The lattice parameter a of InN (zinc blende) as a function of share of In replaced by Ga

We ask at which share of In replaced by Ga the lattice parameter a of InN (zinc blende) reaches 4.929 Å, within 0.030 Å. SevenNet-l3i5 calculations in SevenNet 0.13.0 answer this. Calculations are available only at 0, 25, 50, 75 and 100 %.

We start at 0 %. This gives 5.059 Å.

The search began at an end of the available settings. That result exceeds the target. The next candidate is 25 %, on the only side left. It yields 4.925 Å. It matches the target of 4.929 Å within the tolerance. No further runs are needed.